Which share of O replaced by S gives NaTaO3 (cubic perovskite) a volume per atom of 17.96 Å³, within 0.50 Å³? This is found by calculation, with LDA in GPAW. The choice is restricted to 0, 33.3, 66.7, 83.3 and 100 %.

A first run is made at 100 %. It gives 21.40 Å³. The first run used the setting at one end of the range, and its value was too high. Only settings on one side remain, so 83.3 % is next. It gives 19.50 Å³. On a linear estimate the target lies at about 70 %. The nearest setting that can be used is 66.7 %. It gives 17.79 Å³. This lies close enough to the target of 17.96 Å³, and the search stops after three runs.